At which biaxial strain in the (001) plane does the in-plane stress of MgO (rock salt) come to 4.63 GPa, within 0.50 GPa? Calculations with rigid-ion Morse, run in LAMMPS 22 Jul 2025, are used to settle this. No runs can be made between the listed settings, which are -1.6, -0.8, +0.8 and +1.6 %.

The first run, at -0.8 %, gives -2.75 GPa. The value obtained so far is too low. Because more stretching needs more tensile stress, the search moves to +1.6 %, which gives 4.64 GPa. This meets the target within the allowed tolerance, and the search ends with two runs in total. Interpolation between the runs gives about +1.597 % as the setting for exactly 4.63 GPa.